# RhTe2 (CdI2 type): reaching a set mean nearest-neighbour distance by adjusting biaxial strain in the (0001) plane

I am looking for the biaxial strain in the (0001) plane at which the mean nearest-neighbour distance of RhTe2 (CdI2 type) comes to 2.6502 Å (within 0.0020 Å), using PBEsol in the unnamed code. I can only run calculations at the following settings: -2.4, -1.2, 0, +1.2 and +2.4 %.

At -2.4 % I get 2.6198 Å. The value so far was too low. Since stretching a crystal usually moves its atoms apart, I moved to -1.2 %, on the side this points to, and obtained 2.6272 Å. A straight line through the last two runs reaches the target at about +2.5 %. The nearest available setting is +2.4 %, which gives 2.6513 Å. This result lies within the tolerance, and I ended the search at this point.